# Pressure as a control on the lattice parameter a of TiNiSi2Ge2 (C2)

Our target is a lattice parameter a of 4.9327 Å for TiNiSi2Ge2 (C2), within 0.0200 Å. We vary the pressure and calculate each setting with PET-OMat-S in UPET. Runs are available at 0, 5, 10 and 20 GPa and at no other setting, so the answer must be one of these.

At 20 GPa, our first run yields 4.6125 Å. The value so far is too low. Since pressure usually shortens the lattice parameters, we move to 10 GPa, which gives 4.7187 Å. The direction is right and the step too short, so we continue to 5 GPa and obtain 4.7957 Å. We fit a straight line to the last two runs and read off about −3.9 GPa. The run at 0 GPa, nearest to that, gives 4.9272 Å. We are now within the tolerance, so no further run is needed. The search takes four runs in total.